Looking for the pressure that gives Al3Ga2P5 (I-4m2) the wanted band gap

Looking for the pressure that puts the band gap of Al3Ga2P5 (I-4m2) at 1.525 eV to within 0.007 eV, using PBE calculations in Quantum ESPRESSO. The available settings are limited to 0, 1.5, 3, 4.5 and 6 GPa, and the answer must be sought among these.

Starting point 0 GPa, result 1.591 eV.

Since the first run already used an extreme setting and its value was too high, the search can only move one way. 3 GPa is next and gives 1.521 eV. That meets the target: 3 GPa gives 1.521 eV, after two runs.